For Sr2HfSnO6 (P4/mmm), the task is to tune the pressure until the minimum direct gap is 4.45 eV, within 0.02 eV. Each setting is calculated with HSE06@PBE in GPAW 26.7.0. Before these calculations, the structures had already been relaxed with PBE. We can run the calculation at 0, 1.5, 3 and 4.5 GPa, but not at settings between these values.

Our first calculation was done at 1.5 GPa. It gives 4.55 eV. That is too high, and one run does not tell us which way to go, so we made a second run at 4.5 GPa. It gives 4.77 eV. The last two runs define a straight line that crosses the target at about 0.1 GPa. At 0 GPa, the closest setting we can use, the result is 4.44 eV. This result is inside the tolerance, so the search is complete.